This search covers 11 crystals of three elements. We seek a longitudinal speed of sound of 3.863 km/s within 0.200 km/s. Each candidate is calculated in turn with LDA in GPAW.

For each candidate, the known mean atomic mass is given below.

```json
[
  {"candidate": "Na3PSe4 (I-43m)", "mean atomic mass (u)": 51.98},
  {"candidate": "RbPbI3 (cubic perovskite)", "mean atomic mass (u)": 134.67},
  {"candidate": "InAlSb2 (P-4m2)", "mean atomic mass (u)": 96.33},
  {"candidate": "CsPbBr3 (cubic perovskite)", "mean atomic mass (u)": 115.96},
  {"candidate": "LiGaSe2 (I-42d)", "mean atomic mass (u)": 58.65},
  {"candidate": "MgHg2Te3 (I-4m2)", "mean atomic mass (u)": 134.71},
  {"candidate": "VSiGe (I4mm)", "mean atomic mass (u)": 50.55},
  {"candidate": "Tl2TeCl6 (Fm-3m)", "mean atomic mass (u)": 83.23},
  {"candidate": "AlGaAu (half-Heusler)", "mean atomic mass (u)": 97.89},
  {"candidate": "LuBSe3 (R-3c)", "mean atomic mass (u)": 84.54},
  {"candidate": "ScInN2 (P4/mmm)", "mean atomic mass (u)": 46.95}
]
```

Earlier results for crystals of three elements show that a higher mean atomic mass mostly goes with a lower longitudinal speed of sound. This guides the choice.

1. First, Tl2TeCl6: the longitudinal speed of sound is 2.825 km/s.
2. Since this is too low, a crystal with a lower mean atomic mass is taken next: LiGaSe2, with a mean atomic mass of 58.65 u, which gives 3.909 km/s.

This crystal matches the target of 3.863 km/s. No further candidates are needed.